Among 13 crystals of space group C2/m, one is sought whose formation energy lies within 0.070 eV/atom of −0.915 eV/atom. The formation energy is obtained candidate by candidate from PBE calculations in Quantum ESPRESSO 7.5. The known mean atomic masses of the candidates are as follows.

| candidate | mean atomic mass (u) |
|---|---|
| Ge2N2O | 37.9 |
| Rh4Ru3 | 102.1 |
| WMo4 | 113.5 |
| TaMoC2 | 75.2 |
| Zr2WSnS8 | 61.8 |
| FeRuSb2O6 | 49.6 |
| NiCu6 | 62.9 |
| ScAlN2 | 25.0 |
| Co4Ir | 85.6 |
| Ba2SO5 | 48.3 |
| RbKLa2Se4 | 89.8 |
| Rb8NbGaO8 | 54.1 |
| VNi4Mo | 63.6 |

Among crystals of space group C2/m, a higher mean atomic mass has mostly gone with a higher formation energy in earlier results, and the choice is guided by this. The first candidate is Rb8NbGaO8, with a formation energy of −1.410 eV/atom. The result falls short of the target. The next candidate is therefore VNi4Mo, whose mean atomic mass is higher at 63.6 u, and it yields −0.173 eV/atom. From the last two results, a linear estimate suggests a mean atomic mass of about 57.9 u. The remaining candidate nearest to this is Zr2WSnS8 (61.8 u), giving −0.956 eV/atom. The result falls within the tolerance of the target, so this is the crystal being sought.